### Searching films with (100) faces for a target ionisation energy

We screen 12 films with (100) faces for an ionisation energy of 5.577 eV, with a tolerance of 0.080 eV. Each calculation uses PBEsol in the unnamed plane-wave code and treats a single candidate.

Known values of the band gap, from earlier calculations, are listed for each candidate in the table.

| candidate | crystal structure | film | band gap (eV) |
|---|---|---|---|
| MgAg2GeTe4(100) | I-42m | 9.5 Å | 0.40 |
| LaTaO4(100) | I-4m2 | 10.0 Å | 2.33 |
| MgCdHg3S5(100) | Imm2 | 4.1 Å | 1.55 |
| SrAlGaS4(100) | P4/nbm | 11.0 Å | 2.71 |
| Ga2InAs3(100) | Imm2 | 10.2 Å | 0.74 |
| Mg2ZnSe2S(100) | Cmc2_1 | 12.3 Å | 2.58 |
| Al3Ga2Sb5(100) | C2 | 19.4 Å | 0.54 |
| GaInSb2(100) | Pmn2_1 | 4.5 Å | 1.00 |
| Pb7Se2S5(100) | C2/m | 8.2 Å | 1.01 |
| SrS3(100) | Aea2 | 10.1 Å | 0.95 |
| Sr2MgB2S6(100) | C2/m | 14.5 Å | 1.46 |
| TaBO4(100) | I4_1/amd | 9.3 Å | 3.00 |

In earlier results for films with (100) faces, a larger band gap usually accompanies a higher ionisation energy. Candidates are chosen with this in mind. We start with Sr2MgB2S6(100), which gives 4.450 eV. Since the value is below the target, we try SrAlGaS4(100), with a larger band gap of 2.71 eV. This gives 6.388 eV. A straight line through the last two results puts the target at a band gap of about 2.19 eV. Among the remaining candidates, LaTaO4(100) comes nearest, at 2.33 eV. It gives 5.553 eV. The search is complete after three runs, as this crystal meets the target within the tolerance.